Calculations with rev-vdW-DF2 in VASP were made, one candidate at a time, to find which of 10 crystals that contain cadmium reached a maximum atomic spin moment of 2.925 μB, within 0.100 μB.

Before the search, the density of states near the Fermi level of every candidate was available from earlier work, and these values were tabulated as follows.

```
candidate          DOS within 0.2 eV of the Fermi level (states/eV per atom)
CdCoO2 (P4/mmm)                                                        0.826
Ba2CdOsO6 (Fm-3m)                                                      0.512
CrCdO2 (P4/mmm)                                                        0.613
CdFeCl4 (C2/m)                                                         0.656
CdNiO4 (Amm2)                                                          0.509
CdFeO2 (P4/mmm)                                                        0.556
CdNiGe2O4 (Cm)                                                         0.287
CdCu2SnO4 (P4mm)                                                       0.298
CdCuGe2O4 (P4mm)                                                       0.254
CdMoCl6 (R-3m)                                                         0.684
```

Earlier results for crystals that contain cadmium showed that those with a higher density of states near the Fermi level mostly had a larger maximum atomic spin moment, and this guided the choice of candidates.

1. For the first candidate, CdCuGe2O4, the calculation gave a maximum atomic spin moment of 0.481 μB.
2. To bring the value up, the search moved to a higher density of states near the Fermi level: CrCdO2, with 0.613 states/eV per atom, gave 2.860 μB.

The search was complete when CrCdO2 gave 2.860 μB, meeting the target of 2.925 μB after two runs.